Crystals of space group Imm2: selection by formation energy

Candidates are drawn from 9 crystals of space group Imm2, and for each in turn the formation energy is calculated with SevenNet-l3i5+D3(BJ) in SevenNet 0.13.0. The aim is a value of -1.505 eV/atom, within 0.090 eV/atom.

The mean nearest-neighbour distance of each candidate is known from earlier calculations and is listed below.

| candidate | mean nearest-neighbour distance (Å) |
|---|---|
| Al2GaAs3 | 2.46 |
| Si2GeSnO8 | 1.81 |
| Al2GaSb3 | 2.64 |
| Al2GaP3 | 2.35 |
| YSc3AlN5 | 2.18 |
| YAl2InO6 | 1.95 |
| Ge3Sn3N8 | 2.01 |
| AlInCu2O4 | 1.90 |
| Al2GaBi3 | 2.76 |

For crystals of space group Imm2, earlier calculations indicate that the formation energy is mostly higher where the mean nearest-neighbour distance is larger. The selection of candidates follows this trend.

The first calculation, for Ge3Sn3N8, yields -0.003 eV/atom.

The result exceeds the target. The next candidate is therefore AlInCu2O4, whose mean nearest-neighbour distance is smaller at 1.90 Å, and it yields -1.565 eV/atom.

This crystal meets the target within the tolerance and is the one sought, found after two runs.